This search goes through 8 crystals of space group Fm-3m to find one with a band gap of 1.43 eV within 0.06 eV. The calculations use PW91 in ABINIT, one crystal at a time. The geometries were taken from an earlier relaxation with PBE.

To guide the choice, the table below gives the known mean atomic mass of every candidate.

```
candidate  mean atomic mass (u)
Ba2ZrSnO6                 58.06
Cs2NiF6                   48.72
Ba2ZrTiO6                 50.97
Rb2NiF6                   38.18
Ba2ZrPbO6                 66.91
K2NiF6                    27.88
Na2NiF6                   24.30
Ba2YNbO6                  55.25
```

For crystals of space group Fm-3m, previous results indicate that the band gap is mostly larger where the mean atomic mass is higher. This trend is used to choose candidates.

1. A first calculation, for Ba2YNbO6, yields 3.01 eV.
2. The result lies above the target. We therefore move to a lower mean atomic mass and calculate Na2NiF6 (24.30 u), which yields 1.42 eV.

It matches the target of 1.43 eV within the tolerance, and the search stops after two runs.